# Li2TaNbO6 (R3): determination of the biaxial strain in the (0001) plane that yields a specified effective hole mass

At which biaxial strain in the (0001) plane does Li2TaNbO6 (R3) attain an effective hole mass of 2.104 mₑ, within 0.010 mₑ? The question was addressed by a series of PBEsol calculations in VASP. Of all conceivable settings, runs are possible only at -2, -1, 0, +1 and +2 %.

Starting at 0 % gave 2.063 mₑ.

Being below the target, this value calls for a second run to show which way to go. At -1 %, 1.971 mₑ was obtained.

As the value moved away from the target, a setting on the opposite side, +2 %, was tried next, yielding 2.157 mₑ.

Joining the last two results by a straight line puts the target at roughly +1.1 %. At +1 %, the nearest available setting, the result was 2.101 mₑ.

The target of 2.104 mₑ is thereby met within the tolerance, and the search was stopped.